This section locates the pressure at which the calculated density of Cs2AgBiBr6 (Fm-3m) equals 5.09 g/cm³, within 0.04 g/cm³. All runs use r2SCAN in VASP. No setting other than 0, 1.5, 3 and 6 GPa can be sampled.

The search begins at 0 GPa, with a result of 4.84 g/cm³.

The value obtained so far is too low. It is known that pressure raises the density, so the search moves to 3 GPa and obtains 5.31 g/cm³.

Drawing a straight line through the last two results points to about 1.6 GPa. The run at 1.5 GPa, closest to this, gives 5.09 g/cm³.

This lies within the tolerance, and the search ends after three runs.